# Selecting a crystal from crystals that contain arsenic by its density

This search looks among 12 crystals that contain arsenic for one whose density equals 7.00 g/cm³, within 0.20 g/cm³. Candidates are calculated one after the other with PET-OMat-S in UPET 0.3.1. Each candidate's mean atomic mass is already known. The table below lists these values.

| candidate | mean atomic mass (u) |
|---|---|
| Sc4As3P (Pm-3m) | 54.45 |
| Al6As5P (Cm) | 47.29 |
| AlB5As6 (Pm) | 44.21 |
| AlGa5As2P4 (Cm) | 54.11 |
| AlSb2As3 (I-4m2) | 82.54 |
| Ga2In5As3P4 (R3m) | 75.87 |
| B3SbAsP (Cm) | 43.35 |
| SrAu2As2 (P4/nmm) | 126.28 |
| LiRh2As (Heusler) | 71.92 |
| CaAuAs (P6_3/mmc) | 103.99 |
| Nb3AsP2 (Imm2) | 69.26 |
| AlGaIn8As8P2 (Pm) | 83.83 |

The choice of candidates is guided by earlier results for crystals that contain arsenic: there, a higher mean atomic mass mostly comes with a higher density.

Starting with B3SbAsP, the calculated density is 4.97 g/cm³.

To bring the value up, the next candidate should have a higher mean atomic mass. The choice is Nb3AsP2, at 69.26 u, which gives 6.87 g/cm³.

This value matches 7.00 g/cm³ within the tolerance, so this crystal is the one that was looked for.